To find which of 11 crystals that contain antimony has an effective hole mass of 1.4 mₑ within 0.1 mₑ, I calculated the candidates one by one with PBE in the unnamed code. Each candidate's band gap was already available from earlier calculations. I list them here.

```
candidate           band gap (eV)
Al3Ga3Sb2As4 (Cm)            0.46
Ca4BiSbO (I4mm)              0.92
BaNbSbO6 (P312)              2.44
Sb2Te2S (P2_1/m)             0.40
KSbSe2 (P2/c)                1.15
NbSb2AsO10 (Amm2)            1.27
Al5BiSb4 (I-4m2)             0.86
Al2Ga2SbAs3 (Fmm2)           0.56
Al4SbAs2P (Cm)               0.96
Al5InSbAs3P2 (P1)            1.15
Au2BiSbS4 (Cc)               1.27
```

In earlier results for crystals that contain antimony, the ones whose band gap is larger mostly have an effective hole mass that is larger. This trend, which I apply only within crystals that contain antimony, guided the choice.

1. For the first candidate, Al5BiSb4, the calculation gives 0.1 mₑ.
2. To raise the result, I turned to NbSb2AsO10, which has a larger band gap of 1.27 eV. Its result is 1.9 mₑ.
3. Since the result exceeds the target, the next candidate has a smaller band gap. I took Ca4BiSbO (0.92 eV) and obtained 0.2 mₑ.
4. Because this is too low, I picked KSbSe2 next, with a larger band gap (1.15 eV). The calculation yields 1.4 mₑ.

With this result, the crystal meets the target value 1.4 mₑ, and no further candidates were needed.